This search looks for the biaxial strain in the (010) plane at which GeSn3O4 (P2_1) has a minimum direct gap of 1.424 eV, within 0.006 eV. Each run uses rev-vdW-DF2 in VASP. Runs are available only at -3, -2, -1 and 0 %.

The first run, at 0 %, gives 1.463 eV.

The starting setting was the most extreme one available. Its value exceeded the target. Settings on the far side do not exist, so the search moved the other way. With -1 %, the value is 1.425 eV.

The search finished after two runs. The last result is within the tolerance.